The thickness of a film with (110) faces is adjusted until the ionisation energy of GaAs (zinc blende) lies within 0.004 eV of 4.897 eV. Each run uses PBE as implemented in GPAW. Only the settings 4.1, 10.2, 16.3 and 22.4 Å are accessible in the calculations.

The first run, at 16.3 Å, gives 4.907 eV.
This value is too high. A single run does not show which way to go, so a second run is made at 10.2 Å. It gives 4.936 eV.
The change led away from the target. Reversing direction, the next run is at 22.4 Å. It gives 4.896 eV.
This value is within the tolerance. The search ends after three runs.